The search ran over 10 crystals of three elements, looking for a density of 10.05 g/cm³ within 0.20 g/cm³. Candidates were calculated one after another with optB88-vdW in VASP. For every candidate the mean atomic mass was on hand from the start, listed in the table below.

| candidate | mean atomic mass (u) |
|---|---|
| TiAlRu2 (Heusler) | 69 |
| GaAlAs2 (P-4m2) | 62 |
| Ba3PbO (Pm-3m) | 127 |
| Ba3Sn2O7 (I4/mmm) | 63 |
| GePbC2 (P-4m2) | 76 |
| NbNiSi (half-Heusler) | 60 |
| TiReSi (P-62m) | 87 |
| AlSiTe (R-3m) | 61 |
| CdHgO2 (P4/mmm) | 86 |
| Al2SbAs (P3m1) | 63 |

For crystals of three elements, earlier results suggested that when the mean atomic mass was higher, the density was mostly higher too. That steered the choice. We started with NbNiSi, which gave 6.54 g/cm³. It was too low, so we went for a crystal with a higher mean atomic mass. That was TiReSi, at 87 u, and it came out at 9.99 g/cm³. That result met the target, and we were done after two runs.